Calculations with VASP 6.6.1, using rev-vdW-DF2, are employed to determine the pressure at which the density of states near the Fermi level of MoPI (P-6m2) equals 0.679 states/eV per atom to within 0.007 states/eV per atom. Calculations are, however, available only at 0, 1, 2 and 4 GPa, so the answer must be drawn from these settings alone.

We begin at 0 GPa, which gives 0.834 states/eV per atom.

2 GPa is taken next, because the first run, made at the outermost setting, returned a value that was too high and so left only one direction open. The value at 2 GPa is 0.748 states/eV per atom.

A linear estimate from the last two points places the target near 3.6 GPa, so the next run is at 4 GPa, the closest setting available. It gives 0.684 states/eV per atom.

The target of 0.679 states/eV per atom is thereby met to within the tolerance, and the search stops here.